Finding the biaxial strain in the (001) plane that gives TaFeS4 (Cmmm) a chosen maximum atomic spin moment

My aim was to find the biaxial strain in the (001) plane for which the maximum atomic spin moment of TaFeS4 (Cmmm) comes to 1.39 μB with an accuracy of 0.01 μB. I did this with PBE in VASP 6.6.1. My calculations are limited to the settings -0.5, 0, +0.5 and +1 %.

I began with a run at 0 %, which gave 1.33 μB. The first result was too low. To see which direction would bring it up, I also calculated at -0.5 % and got 1.27 μB. I drew a straight line through my last two results, which crosses the target near +0.50 %. The nearest setting available was +0.5 %, giving 1.39 μB. That is close enough to the target of 1.39 μB, and the search ended after three runs.